# Finding the biaxial strain in the (010) plane at which Zr2TiN3 (P2_1/m) reaches a target strain normal to the plane

Here the biaxial strain in the (010) plane is varied until the strain normal to the plane of Zr2TiN3 (P2_1/m) comes to -0.71 %, allowing 0.10 % either way. Each run is a PBEsol calculation in VASP. Runs can be set up at -2, -1, +1 and +2 %, but not at any setting other than these.

The first run, at -1 %, gives 0.68 %. Here it helps to recall that a crystal that is stretched in a plane usually gets thinner across it. The value is currently too high, so the next run uses +1 % and gives -0.67 %. That falls within the tolerance around the target, which ends the search.